For NbVO4 (Cmmm), the biaxial strain in the (001) plane is sought at which the mean nearest-neighbour distance equals 1.966 Å within a tolerance of 0.001 Å. The calculations use PBEsol in VASP 6.6.1. At settings other than -2.25, -1.5, -0.75 and 0 %, no runs could be done.

The first run, at 0 %, gives 1.972 Å. The current result is too high, and stretching a crystal usually moves its atoms apart. This fixes the side on which the next setting is chosen. At -0.75 % the calculation gives 1.966 Å. This lies within the tolerance, and the search ends after two runs.